A wanted density among crystals of space group R3m that contain sulfur

Question: which of 15 crystals of space group R3m that contain sulfur reaches a density of 4.0 g/cm³, within 0.1 g/cm³? I answer it one calculation at a time, with PBE in VASP.

I already have the mean atomic mass for each candidate. It is listed here:

| candidate | mean atomic mass (u) |
|---|---|
| Cd4SeS3 | 78.1 |
| Mg2Zn3S5 | 40.5 |
| CuPb4Se4S4 | 102.8 |
| AgPb4Se4S4 | 106.2 |
| NbCu3Se3S | 69.1 |
| Ge3SnSe3S | 75.7 |
| ScAuSeS | 88.2 |
| Zn2Cd2HgS5 | 71.6 |
| Sn4TeSeS6 | 72.8 |
| LaFeS3 | 58.2 |
| ZnHg4Te3S2 | 131.5 |
| MnGe3Se3S | 67.7 |
| Pt3Sn2TeS | 140.3 |
| Pb7Se3S4 | 129.7 |
| ZnS | 48.7 |

I rely on a trend seen in earlier results for crystals of space group R3m that contain sulfur: a higher mean atomic mass usually means a higher density.

1. I begin with MnGe3Se3S and get a density of 5.3 g/cm³.
2. Too high. Moving to a lower mean atomic mass, the next choice is ZnS (48.7 u), which yields 4.0 g/cm³.

This is the crystal I was looking for.